Among 10 films that contain copper, which one reaches a work function of 4.854 eV, within 0.050 eV? We calculate the work function with PBE in GPAW, candidate by candidate.

The mean nearest-neighbour distance of every candidate is known from earlier calculations. Here they are.

```
candidate        crystal structure    film  mean nearest-neighbour distance (Å)
CuAsS(010)                    Pnma   3.8 Å                                 2.24
TiCu(001)                   P4/nmm  17.8 Å                                 2.60
Cu3Pt(111)              Cu3Au type   8.6 Å                                 2.61
Al4CuRu(100)                  I422   6.0 Å                                 2.51
CrCuS2(11-20)                  R3m   7.0 Å                                 2.26
CuO(101)                  P4_2/mmc   7.7 Å                                 1.89
Al6Cu2Ru(10-10)              P-3m1  10.6 Å                                 2.48
BaCu(10-10)               P6_3/mmc   7.8 Å                                 2.85
Cu3AuSn4(10-10)              P-3m1   7.4 Å                                 2.62
TiAlCu(11-20)                 P3m1   5.6 Å                                 2.58
```

Earlier results on films that contain copper help here. Where the mean nearest-neighbour distance is larger, the work function is mostly smaller. The next candidate is chosen on this basis.

We calculate Al4CuRu(100) first. Its work function is 4.269 eV. Too low. The next choice is CrCuS2(11-20), whose mean nearest-neighbour distance is smaller, at 2.26 Å. Its result is 4.859 eV. This is the crystal we were looking for. Its result matches the target, 4.854 eV.